To identify which of 13 crystals of space group I4/m had a transverse speed of sound of 3.63 km/s within 0.10 km/s, the candidates were calculated individually with SevenNet-l3i5 in SevenNet 0.13.0.

For all candidates, the mean atomic mass was available beforehand. The values are listed below.

\begin{tabular}{lr}
\hline
candidate & mean atomic mass (u) \\
\hline
Ta4VN5 & 84.48 \\
CdSn4Se5 & 98.21 \\
Ba2HfPbO6 & 75.63 \\
Ba4CaO5 & 66.94 \\
VW4N5 & 85.63 \\
CrNi4 & 57.35 \\
CoNi2Pt12 & 167.82 \\
Mg4ZnO5 & 24.26 \\
Ti4CrN5 & 31.35 \\
Zr4CrN5 & 48.69 \\
Nb4VN5 & 49.26 \\
Mg5TeS4 & 37.74 \\
Hf5Se4 & 134.26 \\
\hline
\end{tabular}

The choice of candidates was guided by earlier results for crystals of space group I4/m, in which the transverse speed of sound was mostly lower where the mean atomic mass was higher. The first candidate was Ba4CaO5, whose transverse speed of sound came out as 2.62 km/s. The value lay below the target, so the search moved to a lower mean atomic mass. For Mg4ZnO5, with 24.26 u, the calculation gave 4.69 km/s. By a linear estimate from the two latest results, the target corresponds to a mean atomic mass of about 46.12 u. The closest remaining candidate, Zr4CrN5 at 48.69 u, yielded 3.66 km/s. The value agreed with the target of 3.63 km/s, so this crystal was taken as the one sought.